**Which of the bismuth-doped crystals that contain germanium reaches the wanted substitution energy**

Out of 11 bismuth-doped crystals that contain germanium, one with a substitution energy of 1.00 eV is sought, within 0.07 eV. Each candidate is calculated in turn with MACE-MPA-0 in MACE. Earlier calculations give the change in volume per atom for each candidate, as listed below.

```
candidate,crystal structure,defect,change in volume (%)
ZnAg2GeTe4,I-4,"Bi-doped, cell of 32 atoms",0.179
Si4Ge,Cm,"Bi-doped, cell of 30 atoms",1.866
Ga4GeSb2Se,I-42m,"Bi-doped, cell of 40 atoms",0.517
WGe2,I4/mmm,"Bi-doped, cell of 27 atoms",2.690
Ge7Sn,Pmm2,"Bi-doped, cell of 32 atoms",0.775
Si3Ge5Sn2,R3m,"Bi-doped, cell of 30 atoms",0.643
Si7Ge,Amm2,"Bi-doped, cell of 32 atoms",1.774
MoGe2,I4/mmm,"Bi-doped, cell of 27 atoms",2.553
SiGe4Sn,P2_1,"Bi-doped, cell of 36 atoms",0.372
SiGe,zinc blende,"Bi-doped, cell of 54 atoms",1.254
Si5Ge3Sn6,Cm,"Bi-doped, cell of 28 atoms",0.593
```

Among bismuth-doped crystals that contain germanium, a larger change in volume per atom mostly goes with a higher substitution energy, according to earlier results. The search uses this as a guide. Bi-doped MoGe2 is calculated first. The result is 2.20 eV. The value lies above the target, so the next candidate needs a smaller change in volume per atom. Bi-doped SiGe, with 1.254 %, gives 0.98 eV. This crystal meets the target, which ends the search after two runs.